The biaxial strain in the (001) plane at which the in-plane stress of Ta2VMoO8 (Cm) reaches -1.69 GPa, within 0.30 GPa, is sought here by calculations with PET-OMat-S in UPET 0.3.1. The settings considered here are restricted to -1, -0.5, +0.5 and +1 %.

An initial run is made at +1 % and results in 3.03 GPa.

It is known that more stretching needs more tensile stress. With the current value too high, the calculation was therefore repeated at +0.5 %, which yielded 1.54 GPa.

A straight line through the last two runs reaches the target at about -0.58 %. The nearest available setting, -0.5 %, gives -1.56 GPa.

The result is therefore sufficiently close to the target of -1.69 GPa, and no further runs were needed.